## Finding the share of Nb replaced by Mo that gives NbCo2 (cubic Laves) a chosen maximum atomic spin moment

At which share of Nb replaced by Mo does the maximum atomic spin moment of NbCo2 (cubic Laves) reach 0.851 μB, within 0.020 μB? Calculations with PBE in GPAW answer this. Calculations are available only at the following settings: 25, 50, 75 and 100 %.

Our starting point is 75 %, which gives 0.724 μB. The value is too low. Since one run cannot tell us in which direction to move, we try a second setting, 100 %, and obtain 0.845 μB. That is close enough to 0.851 μB, and the search stops after two runs.